Calculations with PBEsol in VASP were used to find the pressure at which the bulk modulus of LuNiSb (half-Heusler) is 143.53 GPa, within 2.00 GPa. Only 0, 2, 4 and 8 GPa can be run, and nothing in between.

At 0 GPa the result is 107.48 GPa. Too low at the extreme setting means the remaining settings are all on one side. The next run uses 2 GPa and returns 116.31 GPa. The last two runs, joined by a straight line, reach the target at roughly 8.2 GPa. At 8 GPa, the nearest possible setting, the result is 142.17 GPa. That is close enough to 143.53 GPa to be within the tolerance, so no further runs are needed.